Suppose we need NiAuSi4 (P4/mmm) with a lattice parameter a of 3.832 Å, within 0.003 Å. Which pressure achieves this? Calculations with PBEsol in VASP will tell. Calculations are available only at the following settings: 0, 1.5, 3, 4.5 and 6 GPa.

At 0 GPa, the first result is 3.875 Å.

Physics tells us that pressure usually shortens the lattice parameters. With the current value too high, the search moves to 1.5 GPa, which gives 3.858 Å.

The last step helped but did not go far enough. At 3 GPa the result is 3.841 Å.

That step went the right way but not far enough, so the next run is at 4.5 GPa, further on. It gives 3.825 Å.

Here the search ends without success. The results for 3 GPa and 4.5 GPa, two neighbouring settings, bracket the target of 3.832 Å, and neither is close enough. We report 4.5 GPa as the closest, with 3.825 Å. A straight line between the two would reach the target at about 3.8 GPa.

All of the runs discussed in the steps above are summarised in the table that follows, in the order they were made.

\begin{tabular}{lr}
\hline
pressure (GPa) & a (Å) \\
\hline
0 & 3.875 \\
1.5 & 3.858 \\
3 & 3.841 \\
4.5 & 3.825 \\
\hline
\end{tabular}